In this example we search 13 crystals of three elements for one with a mean nearest-neighbour distance of 2.36 Å, within 0.03 Å. Each candidate's mean nearest-neighbour distance is calculated in turn with PET-OMat-S+D3(BJ) in UPET 0.3.1. The table below lists the mean atomic mass of each candidate, which is already known.

| candidate | structure | mean atomic mass (u) |
|---|---|---|
| W4SeS7 | P3m1 | 87 |
| Zn5TeS4 | I-4m2 | 58 |
| LiGaS2 | I-42d | 35 |
| Be2Br3Cl | Cm | 49 |
| ZrHf2S6 | C2/m | 71 |
| Zn2PBr | P3m1 | 60 |
| Y2SeO2 | P-3m1 | 58 |
| In2SeS | Pm | 85 |
| W3MoS8 | Pmm2 | 75 |
| W2Se3S | Cm | 106 |
| Mg2IBr3 | P3m1 | 69 |
| MgMn2O8 | P-3m1 | 24 |
| Na2PtO6 | R-3 | 37 |

Earlier results for crystals of three elements show that those with a higher mean atomic mass mostly have a larger mean nearest-neighbour distance. We use this to guide our choice.

1. The first candidate is MgMn2O8. Its mean nearest-neighbour distance comes out as 1.64 Å.
2. That is too low, so we pick a crystal with a higher mean atomic mass: W3MoS8, whose mean atomic mass is 75 u. It gives 2.40 Å.
3. Fitting a straight line to the last two results, we expect the target near a mean atomic mass of 72 u. We try ZrHf2S6, the nearest remaining candidate at 71 u, and get 2.54 Å.
4. Against the rule of thumb, ZrHf2S6 takes us further from the target. This shows that mean atomic mass is not the only thing that matters, but we continue. Since the value is too high, we look for a lower mean atomic mass. Zn5TeS4 has 58 u, and its result is 2.37 Å.

The result is near enough to 2.36 Å, and this crystal is the one we wanted.